This report covers a search among 11 films with (11-20) faces for an ionisation energy of 5.11 eV within 0.09 eV. Each candidate is calculated separately with LDA in SIESTA 5.4.2. Structures used here come from an earlier relaxation with PBEsol.

Table of band gaps for all candidates, taken from earlier calculations:

```
candidate,crystal structure,film,band gap (eV)
Zn2TeS(11-20),R3m,4.0 Å,3.01
MgCdSe2(11-20),P3m1,4.3 Å,2.69
AlGaHgO4(11-20),R3m,6.3 Å,1.59
Zn2SeS(11-20),R3m,5.8 Å,2.32
AlGaO3(11-20),R3c,7.3 Å,2.20
AlB3N4(11-20),P3m1,6.7 Å,2.26
ScGaN2(11-20),R3m,9.9 Å,1.72
CdHgTeS(11-20),R3m,8.7 Å,1.11
Si2Ge3Sn(11-20),P3m1,"4.1 Å, H-capped",1.96
AlGaInSb3(11-20),P3m1,4.4 Å,1.19
CaAlAs(11-20),P3m1,5.9 Å,0.29
```

For films with (11-20) faces, earlier results link a larger band gap to a mostly higher ionisation energy. The next candidate is chosen on that basis.

Run 1: AlB3N4(11-20), 5.67 eV. This is too high, so a crystal with a smaller band gap is next: ScGaN2(11-20), with 1.72 eV. It gives 4.32 eV. Fitting a straight line to the last two results gives a band gap near 2.04 eV. Si2Ge3Sn(11-20), with 1.96 eV, is closest among those left and returns 5.07 eV. The search ends here with this crystal. Total: three runs.